# Finding the biaxial strain in the (001) plane at which Ga5InP6 (Cm) reaches a wanted mean nearest-neighbour distance

This search targets a mean nearest-neighbour distance of 2.3516 Å (within 0.0020 Å) for Ga5InP6 (Cm), varying the biaxial strain in the (001) plane. All runs use PET-OMat-S+D3(BJ) in UPET. Runs can be performed at -1.5, 0, +1.5 and +3 %, but not at any intermediate setting.

We start at 0 %, which gives 2.3666 Å. The result so far is too high. Since stretching a crystal usually moves its atoms apart, we move to -1.5 %, which gives 2.3526 Å. This is within the tolerance, so the search ends here after two runs.